The volume per atom of TaVN2 (P-6) is calculated at several values of pressure with PBE in VASP, until it reaches 10.51 Å³ to within 0.01 Å³. Results can only be obtained for 0, 1.5, 3, 4.5 and 6 GPa.

A first run at 0 GPa yields 10.53 Å³. At this stage the result is too high. It is known that pressure lowers the volume per atom, so the search moved to 1.5 GPa, which gave 10.47 Å³. No setting meets the tolerance. The target of 10.51 Å³ lies between the results for the neighbouring settings 0 GPa and 1.5 GPa, but neither is close enough. The nearer is 0 GPa, with 10.53 Å³, and a straight line between the two results reaches the target at about 0.5 GPa.